**Which of the crystals of space group C2 has the wanted formation energy**

Which of 11 crystals of space group C2 has a formation energy of -2.3268 eV/atom, within 0.1000 eV/atom? The formation energy is calculated for one candidate at a time with LDA in VASP 6.6.1.

The mean atomic mass of each candidate is listed below. These values are already known.

```
candidate	mean atomic mass (u)
Mg8S3O5	23
Al3Hg5	135
W2MoSi3Ge3	85
BaSr2Sn3O6	64
ZnGe2SnO7	40
W2MoSi5Ge	75
LaYTaNbO8	52
LuY2ScTa4O16	57
Al5GaSb4As2	70
Al2GaAg3Se6	77
TaGaO4	52
```

The candidates are crystals of space group C2. In earlier results for such crystals, a higher mean atomic mass mostly went with a higher formation energy. This rule guides the search.

First comes ZnGe2SnO7, with a formation energy of -1.9015 eV/atom. That is too high. The next candidate has a lower mean atomic mass. It is Mg8S3O5, at 23 u, and it gives -2.2657 eV/atom. This crystal matches the target. The search ends after two runs.